Search over pressure for a chosen Sommerfeld coefficient of TiAu (CsCl type)

The Sommerfeld coefficient of TiAu (CsCl type) was to be brought to 6.470 mJ/(K²·mol of atoms), within 0.040 mJ/(K²·mol of atoms), by choosing the pressure. Each run used PBEsol+DMFT in w2dynamics 1.1.5 on the bands of Quantum ESPRESSO 7.5. Before these calculations, the structures were relaxed with r2SCAN. The calculations assume a paramagnet at 600 K. Runs were possible only at 0, 2.5, 5 and 7.5 GPa.

Run 1 was made at 0 GPa and gave 7.003 mJ/(K²·mol of atoms). The search opened at an extreme setting. The value there exceeded the target, so the next run moved inward to 5 GPa, which yielded 6.467 mJ/(K²·mol of atoms). As this lay within the tolerance, the search stopped here, having used two runs.